### Choosing the pressure that gives ZrHf4O10 (C2/m) a target band gap

Problem: at which pressure does the band gap of ZrHf4O10 (C2/m) reach 3.63 eV, within 0.01 eV? We answer this with WC calculations in SIESTA 5.4.2. Calculations are available only at the following settings: 0, 2.5, 5 and 10 GPa.

At 0 GPa, the first result is 3.55 eV. Since the opening run sat at an end of the available settings and fell short of the target, the search can move in one direction only. The next candidate is 5 GPa, which yields 3.59 eV.

Drawing a straight line through the last two points gives an estimate of about 10.0 GPa. We run the nearest setting, 10 GPa, and get 3.63 eV. We have reached the target of 3.63 eV within the tolerance, so we stop.